### Control of the mean nearest-neighbour distance of GaAlN2 (P3m1) by biaxial strain in the (0001) plane

The aim was to find the biaxial strain in the (0001) plane that brings the mean nearest-neighbour distance of GaAlN2 (P3m1) to 1.9032 Å, within 0.0020 Å. The calculations used PBEsol in Quantum ESPRESSO 7.5. Runs can be performed at -2, -1, 0, +1 and +2 %, and at no other setting.

At +1 %, the first calculation gave 1.9172 Å. So far the result is too high. It is known that stretching a crystal usually moves its atoms apart. The search therefore moves to -1 %. There the value is 1.9019 Å.

This lies within the tolerance of the target value. No further runs are needed. An interpolation between the runs places the exact value of 1.9032 Å at about -0.83 %.